Target for this search: a volume per atom of 18.779 Å³ for YPd3Ge (P4mm), within 0.020 Å³, set by choosing the biaxial strain in the (001) plane. The runs are done with PET-MAD-S 1.6 in UPET 0.3.1. The available settings are 0, +1, +2 and +3 %, and runs at settings in between are not possible.

The search begins at 0 %, which gives 18.475 Å³. So far the result is too low. It is known that stretching a crystal usually gives it more volume. Following this, the search moves to +2 % and obtains 18.791 Å³. Here the result falls within the tolerance around the target 18.779 Å³, and the search ends.